### Biaxial strain in the (110) plane required for a given mean nearest-neighbour distance of GaInN2 (P-4m2)

For GaInN2 (P-4m2), the biaxial strain in the (110) plane is adjusted until the calculated mean nearest-neighbour distance lies within 0.0010 Å of 2.0399 Å. All runs use PBE in VASP. The set of permitted settings is restricted to -2, -1, 0, +1 and +2 %.

The search begins at +1 %, where the value obtained is 2.0451 Å. The current result is too high, and stretching a crystal usually moves its atoms apart. The search therefore moves to 0 %. Result: 2.0395 Å. With this result the target of 2.0399 Å is reached within the tolerance, and the search stops. By interpolation, the setting for exactly 2.0399 Å is about +0.07 %.